# Picking out a crystal of wanted elastic constant C11 from crystals that contain calcium

Among 8 crystals that contain calcium, we look for an elastic constant C11 of 211.0 GPa within 10.0 GPa. Candidates are run one after another with r2SCAN in the unnamed code.

From earlier calculations, the volume per atom of every candidate is already known:

```
candidate,structure,volume per atom (Å³)
CaInAsSe,R3m,31.9
Ca2ZrTiO6,P4/mmm,12.7
CaSn3Se4,Pm-3m,27.1
CaCoNiSi2,I-4m2,14.9
CaLa2MnO6,R-3,13.0
SrCaSn2O6,P4/mmm,13.2
CaAl2Te4,P-42m,36.9
CaRuO3,cubic perovskite,11.8
```

The choice is guided by earlier results for crystals that contain calcium: where the volume per atom is larger, the elastic constant C11 is mostly lower.

For Ca2ZrTiO6, the first candidate, the result is 310.5 GPa. Too high. Moving to a larger volume per atom, we try CaCoNiSi2 (14.9 Å³) and get 207.1 GPa. This crystal is the one sought, so the search ends after two runs.